## Strain along [001] under uniaxial stress and the volume per atom of Ta3NbC4 (Pmm2)

At which strain along [001] under uniaxial stress does the volume per atom of Ta3NbC4 (Pmm2) reach 11.60 Å³, within 0.01 Å³? Calculations with PET-MAD-S 1.6 in UPET answer this. The calculations can be done at 0, +0.5, +1 and +1.5 % only.

The first run, at +1 %, gives 11.67 Å³. The current result is too high. Because stretching a crystal usually gives it more volume, the search turned to 0 %, which gave 11.60 Å³. This meets the target of 11.60 Å³ within the tolerance. The search ends after two runs.